Using SCAN in VASP, we search for the strain along [001] under uniaxial stress at which the extinction coefficient at 589 nm of InTe (I4/mcm) equals 0.866 within 0.007. Before these calculations, all structures were relaxed with r2SCAN. You can only run the calculation at the following settings: 0, +0.8, +1.6 and +2.4 %.

We start at 0 % and get 1.046. With +0.8 %, the next run gives 0.963. This is the only direction left, because the first run used the last setting at one end of the range and its value was too high.

The linear estimate from the last two runs is about +1.73 %. Of the available settings, +1.6 % is nearest. It gives 0.889. This is an improvement, but not yet enough, so we continue to +2.4 % and get 0.853. No setting reaches the target. The neighbouring settings +1.6 % and +2.4 % give results on either side of 0.866, but neither is within the tolerance. The closest is +2.4 %, with 0.853. A straight line between the two results reaches 0.866 at about +2.11 %.